I searched for the biaxial strain in the (0001) plane at which the in-plane stress of Mo4Se5S3 (P3m1) comes to 3.778 GPa, with a tolerance of 0.400 GPa, running PBE+D3(BJ) in VASP. Keep in mind that I can only compute at -1.6, -0.8, +0.8 and +1.6 %.

First I tried +0.8 %. That gives 1.950 GPa. At this point the value is too low. Since more stretching needs more tensile stress, I moved to +1.6 %, which gave 3.720 GPa. That falls inside the tolerance, and the search took two runs in total.